Search over biaxial strain in the (0001) plane for TaS2 (R-3m). Goal: volume per atom 18.62 Å³ ± 0.02 Å³. Each run uses PBE+D3(BJ) in VASP. The available settings are limited to -1.5, -1, -0.5 and 0 %.

At 0 % the result is 18.76 Å³. Current result: too high. Because stretching a crystal usually gives it more volume, the search moves to −0.5 %. Result: 18.61 Å³. The target was 18.62 Å³. This result is within tolerance, and the search stops here. Exactly 18.62 Å³ corresponds, by interpolation, to about −0.467 %.